We are looking for a crystal among 12 films that contain oxygen whose electron affinity is 4.36 eV, give or take 0.20 eV. Each candidate is calculated separately with LDA in CP2K. We did not relax the structures with the same method. They had already been relaxed with PBE. From earlier calculations we already know the band gap of every candidate. The values are collected here:

| candidate | crystal structure | film | band gap (eV) |
|---|---|---|---|
| YAlO3(11-20) | R-3c | 5.3 Å | 3.8 |
| SiO2(010) | Cc | 8.8 Å | 1.7 |
| Cs2HgO2(110) | I4/mmm | 6.4 Å | 2.0 |
| Cu3AgO2(0001) | R-3m | 6.2 Å | 1.0 |
| LaOF(110) | half-Heusler | 10.2 Å | 3.9 |
| ZnO(10-10) | wurtzite | 5.7 Å | 1.3 |
| TiSnPb2O6(010) | Amm2 | 16.0 Å | 1.9 |
| GeSnO4(100) | P-42_1m | 4.7 Å | 2.0 |
| ZrTiO4(100) | I-4m2 | 7.8 Å | 2.8 |
| La2MgTiO6(010) | P2_1/c | 8.5 Å | 3.0 |
| In2O3(0001) | R-3c | 9.8 Å | 1.2 |
| LaAlO3(100) | I4/mcm | 8.1 Å | 3.6 |

We can use a trend from earlier results here. For films that contain oxygen, those with a larger band gap mostly have a smaller electron affinity. First we calculate GeSnO4(100) and get 6.21 eV. The value is above the target, so we go to a larger band gap. La2MgTiO6(010), with 3.0 eV, gives 3.11 eV. From a straight line through the last two results, the target should sit at a band gap of about 2.6 eV. ZrTiO4(100), with 2.8 eV, is the nearest remaining candidate and gives 4.38 eV. That matches the target within the tolerance, and the search ends with this crystal.